The task is to find which of 10 crystals of space group P3m1 reaches a longitudinal speed of sound of 4.081 km/s ±0.100 km/s. Candidates are run one by one with PBEsol in VASP 6.6.1.

Each candidate's mean nearest-neighbour distance, from earlier calculations:

| candidate | mean nearest-neighbour distance (Å) |
|---|---|
| GaIn2As2P | 2.493 |
| MgZnCd4S6 | 2.454 |
| SiPbC2 | 2.001 |
| Al3GaIn2Sb6 | 2.693 |
| ZnHg2S3 | 2.428 |
| Al2PN | 2.025 |
| In2PN | 2.266 |
| Ga2PN | 2.064 |
| Y2AlInN4 | 2.084 |
| MgZnCd2Te4 | 2.738 |

Among crystals of space group P3m1, those with a larger mean nearest-neighbour distance have mostly had a lower longitudinal speed of sound in earlier results. That guides which candidate to try. I started with MgZnCd2Te4. Its longitudinal speed of sound comes out as 3.380 km/s. Fell short. Next, GaIn2As2P, whose mean nearest-neighbour distance is smaller at 2.493 Å, gives 4.465 km/s. Too high. A larger mean nearest-neighbour distance should help, so Al3GaIn2Sb6 (2.693 Å) comes next and yields 4.056 km/s. That is the one, so no further candidates need to be checked.